This section looks for the biaxial strain in the (001) plane that gives Si2GeN4 (Cc) an in-plane stress of 6.456 GPa, allowing a tolerance of 0.900 GPa. The calculations were carried out with PBEsol in GPAW 26.7.0. Because the available runs cover just -2, -1, +1 and +2 %, the question can only be answered to the resolution of these settings.

I started at -2 %, which gives -10.655 GPa. It is known that more stretching needs more tensile stress. As the result up to this point was too low, this pointed towards -1 %, which gave -5.256 GPa. A straight line through the last two runs reaches the target at about +1.2 %. The nearest available setting is +1 %, which gives 4.747 GPa. The value moved towards the target without reaching it, so +2 % was tried next and gives 9.315 GPa. Although 6.456 GPa falls between the results for the adjacent settings +1 % and +2 %, neither result is within the tolerance, so no suitable setting was found. The best available is +1 %, which gives 4.747 GPa. A linear estimate between the two places the target at about +1.4 %.